Finding the strain along [110] under uniaxial stress at which CuBSe2 (I-42d) has the desired minimum direct gap

This search concerns CuBSe2 (I-42d): which strain along [110] under uniaxial stress brings its minimum direct gap to 1.652 eV, within 0.010 eV? Each run is a calculation with r2SCAN in the unnamed code. Runs may be made at -3, -1.5, 0, +1.5 and +3 %. No other settings are possible.

A first run is made at −3 %. It gives 1.815 eV. The first value, obtained at the extreme setting, exceeds the target. Only one side is left open, and the next run, with −1.5 %, gives 1.772 eV. By a linear estimate from the last two runs, the target lies near +2.7 %. The closest available setting, +3 %, gives 1.571 eV. From a straight line through the last two points, about +1.2 % is expected to meet the target. The nearest setting is +1.5 %, and it gives 1.647 eV. The result lies within the tolerance of the target value, so the search is complete after four runs.